The aim is an in-plane stress of −1.51 GPa for Ti3N2O3 (Cm), within 0.30 GPa, and the biaxial strain in the (010) plane needed for it is determined by calculation (PBE, VASP). For this question, results can be obtained at -1, -0.5, +0.5 and +1 % only.

A first run was made at −1 %, giving −2.93 GPa. It is known that more stretching needs more tensile stress. As the current value is too low, +0.5 % is chosen for the next run, and a value of 1.36 GPa is obtained. Drawing a straight line through the last two results gives about −0.50 % for the target. At −0.5 %, the nearest setting available, −1.43 GPa was found. The result lies within the tolerance of the target, and no further runs are made. In total, three runs were required.

For reference, the runs are tabulated below in the sequence in which they were performed.

| strain (%) | in-plane stress (GPa) |
|---|---|
| −1 | −2.93 |
| 0.5 | 1.36 |
| −0.5 | −1.43 |